Which biaxial strain in the (11-20) plane gives InP (wurtzite) a minimum direct gap of 0.828 eV, to within 0.006 eV? Runs with PBE+D3 in PySCF settle the question. A separate PBEsol relaxation fixed the crystal structures before this step. Only the settings -3, -2, -1 and 0 % are available for runs.

You start at 0 % and obtain 0.710 eV. The first value is too low, and the setting behind it already lies at the edge of the range. The remaining candidates all lie on one side, and −1 % comes next. It yields 0.758 eV.

Drawing a straight line through the last two results puts the target near −2.5 %. The run at −2 %, the nearest setting, gives 0.798 eV. The last two runs, joined by a straight line, suggest about −2.7 %. The closest available choice is −3 %, and it yields 0.831 eV. At −3 % the result, 0.831 eV, lies within the tolerance. This takes four runs in total.